Share of Mo replaced by Ta as a control on the lattice parameter c of WMo4 (C2/m)

Our target is a lattice parameter c of 2.7345 Å for WMo4 (C2/m), within 0.0005 Å. We vary the share of Mo replaced by Ta and calculate each setting with r2SCAN in the unnamed code. Here the calculation accepts only a few settings, namely 0, 3.57, 6.25 and 12.5 %.

Our first setting is 12.5 %. It gives 2.7437 Å. Our first choice is the setting at one end of the range, and the result is too high. Only one side is left to search. We continue with 6.25 %, which gives 2.7390 Å. We fit a straight line to the last two runs and read off about 0.3 %. The run at 0 %, nearest to that, gives 2.7342 Å. This is within the tolerance, so the search stops here.

For reference, the table sets out all the runs so far, from first to last.

```
share replaced (%),c (Å)
12.5,2.7437
6.25,2.7390
0,2.7342
```